We seek the strain along [100] under uniaxial stress at which HfMoP2 (Imm2) has a density of 8.70 g/cm³, within 0.01 g/cm³. The calculations use PBE in SIESTA. We can run the calculation at -3.6, -2.4, -1.2 and 0 %, and at no other setting.

We start at 0 %. The result is 8.59 g/cm³. The value so far is too low. We know that stretching a crystal usually lowers its density. The next setting is therefore −1.2 %. It gives 8.63 g/cm³. From the last two runs, a straight line gives about −3.3 %. We take −3.6 %, the nearest setting. It returns 8.70 g/cm³. That lies within the tolerance. The search took three runs.